Tuning the density of ZnCdW2O8 (P2) by varying the strain along [100] under uniaxial stress

Using PBE in VASP 6.6.1, we searched for the strain along [100] under uniaxial stress at which the density of ZnCdW2O8 (P2) came to 7.505 g/cm³, within 0.005 g/cm³. Because runs were possible at -1.6, -0.8, 0, +0.8 and +1.6 % only, the search was restricted to this set of settings.

At -0.8 %, the first calculation gave 7.577 g/cm³. At this point the value was too high. From physics, stretching a crystal usually lowers its density. Following this, 0 % was run next and gave 7.553 g/cm³. A linear estimate based on the last two runs gave about +1.60 %. The run at the nearest available setting, +1.6 %, gave 7.505 g/cm³. As this was close enough to 7.505 g/cm³, the search was finished.